Calculations with PBE in Quantum ESPRESSO are used to identify which of 13 crystals of the CdI2 type has a Fermi velocity of 5.53 ×10⁵ m/s, within 0.10 ×10⁵ m/s. The candidates are treated one at a time. The following table lists the volume per atom of the candidates, taken from earlier calculations.

| candidate | volume per atom (Å³) |
|---|---|
| Ta2Ag | 18.22 |
| Co2Ir | 12.47 |
| Ta2Ge | 18.29 |
| RhRu2 | 13.92 |
| Co2Pd | 12.60 |
| Pt2O | 13.63 |
| RhIr2 | 14.33 |
| PdTe2 | 25.33 |
| CoCu2 | 11.56 |
| NaGe2 | 24.36 |
| PtBi2 | 27.79 |
| BaSi2 | 25.62 |
| SrSi2 | 23.63 |

Within crystals of the CdI2 type, earlier results show a higher Fermi velocity mostly accompanying a larger volume per atom, which guides the selection. Starting with CoCu2, the calculation gives a Fermi velocity of 3.92 ×10⁵ m/s. The result lies below the target. Moving to a larger volume per atom, the next candidate is Ta2Ag, at 18.22 Å³, and it gives 4.78 ×10⁵ m/s. A straight line through the last two results puts the target at a volume per atom of about 24.03 Å³. NaGe2 comes nearest among those left, at 24.36 Å³. It gives 4.96 ×10⁵ m/s. As the value falls short of the target, the next candidate is chosen with a larger volume per atom. This is BaSi2 (25.62 Å³), which yields 5.47 ×10⁵ m/s. The result matches the target of 5.53 ×10⁵ m/s, so this is the crystal that was looked for.